Calculations with PBE+D3(BJ) in VASP 6.6.1 are used to locate the pressure at which the lattice parameter a of ZrSnS4 (P2/m) equals 5.7320 Å to within 0.0100 Å. Runs are available only at 0, 0.5, 1, 1.5 and 2 GPa.

A first calculation at 1.5 GPa yields 5.5772 Å. The current value is too low, and pressure usually shortens the lattice parameters. This points to 0.5 GPa as the next setting. It gives 5.6689 Å. From the last two runs, a straight line places the target at roughly −0.19 GPa, so the nearest available setting, 0 GPa, is run next and gives 5.7314 Å. This is within the tolerance, and the search ends.